The question is which of 8 crystals that contain aluminium has a maximum atomic spin moment of 2.03 μB, within 0.06 μB. The maximum atomic spin moment is calculated with LAK in VASP, one candidate at a time. Values of the density of states near the Fermi level from earlier calculations are available for all candidates and are given in the table.

\begin{tabular}{lr}
\hline
candidate & DOS within 0.2 eV of the Fermi level (states/eV per atom) \\
\hline
AlCo (P6/mmm) & 0.5 \\
AlNi3 (Cu3Au type) & 0.4 \\
NbMn2Al (Heusler) & 0.6 \\
NbAlCo2 (Heusler) & 0.2 \\
AlCoNi (half-Heusler) & 1.1 \\
La2AlRuO6 (Fm-3m) & 0.3 \\
AlCu2Mo (F-43m) & 0.3 \\
AlCoPt (half-Heusler) & 1.2 \\
\hline
\end{tabular}

Among crystals that contain aluminium, a higher density of states near the Fermi level has in earlier results mostly gone with a larger maximum atomic spin moment, which served as a guide in choosing the next candidate.

1. Starting with AlNi3, the calculation gives a maximum atomic spin moment of 0.42 μB.
2. This is too low, so a crystal with a higher density of states near the Fermi level is taken next: AlCoNi, with a density of states near the Fermi level of 1.1 states/eV per atom. It gives 2.04 μB.

Its result meets the target of 2.03 μB within the tolerance, which identifies it as the crystal sought.